We search 11 films with (010) faces for one whose ionisation energy equals 7.97 eV within 0.20 eV. Each candidate requires a calculation with r2SCAN, carried out in the unnamed plane-wave code.

The following table gives the mean nearest-neighbour distance of the candidates, as obtained in earlier calculations.

```
candidate,crystal structure,film,mean nearest-neighbour distance (Å)
Al3Ga3Sb2As4(010),Cm,6.3 Å,2.4841
TaAlO4(010),Pbcn,5.6 Å,1.7963
SiGeO4(010),P2_1/c,4.4 Å,1.7316
Y2Sc3AlN6(010),C2/m,4.9 Å,2.1555
BaTiAg2S4(010),I222,7.0 Å,2.4274
LaTaO4(010),P2/c,5.7 Å,1.9624
Ga2InAsP2(010),Imm2,6.0 Å,2.4043
GaIn4Sb3As2(010),Cm,8.9 Å,2.6423
MgHgS2(010),Cm,10.3 Å,2.4371
NbAlO4(010),Pbcn,11.3 Å,1.8309
Ba2ZnAsN(010),P2_1/m,6.2 Å,2.2361
```

Earlier results for films with (010) faces show that those with a larger mean nearest-neighbour distance mostly have a lower ionisation energy. This guides the choice of the next candidate.

The first candidate is LaTaO4(010), and its ionisation energy comes out as 7.09 eV.

The result falls short of the target. The next candidate therefore has a smaller mean nearest-neighbour distance: NbAlO4(010) (1.8309 Å), which gives 7.10 eV.

This is too low, so a crystal with a smaller mean nearest-neighbour distance is chosen next: SiGeO4(010), with a mean nearest-neighbour distance of 1.7316 Å. It gives 9.08 eV.

According to a straight line through the last two points, the target lies at a mean nearest-neighbour distance of about 1.7873 Å. The remaining candidate closest to this is TaAlO4(010) (1.7963 Å), giving 7.84 eV.

This agrees with the target of 7.97 eV within the tolerance, which identifies the crystal sought after four runs.